We search 15 crystals of three elements for a mean nearest-neighbour distance of 2.11 Å, within 0.03 Å. Each candidate needs its own calculation. These use r2SCAN in VASP. Each candidate comes with a known mean atomic mass. Here are the values.

```
candidate  structure  mean atomic mass (u)
Al6Cu5Pt        Pmmm                 56.23
YNbO4          P-4m2                 40.97
Ti3SnO8         C2/m                 32.53
VPdPt           Fddd                117.48
Hf2VC3        P2_1/m                 73.99
TaNbSe5         C2/m                 95.53
Ta5NbN6         Pmm2                 90.14
HfWSi4          Amm2                 79.11
Al6CoAg        P-6m2                 41.09
HfTa2C3        P-3m1                 96.07
SnPbSe2       P4/mmm                120.96
ScInN2          Pmmn                 46.95
BaHgO2          R-3m                 92.48
In2AuSn        P-6m2                136.33
Au3PTe4        I-42m                141.54
```

For crystals of three elements, earlier results link two properties. A higher mean atomic mass mostly comes with a larger mean nearest-neighbour distance. We pick candidates with this in mind. We begin with Al6CoAg, which gives 2.47 Å. The result is above the target. The next candidate should have a lower mean atomic mass. We take Ti3SnO8, whose mean atomic mass is 32.53 u. It gives 1.96 Å. A linear estimate from the last two results points to a mean atomic mass near 35.05 u. The closest remaining candidate is YNbO4 (40.97 u). The result is 2.09 Å. This crystal meets the tolerance. The search ends after three runs.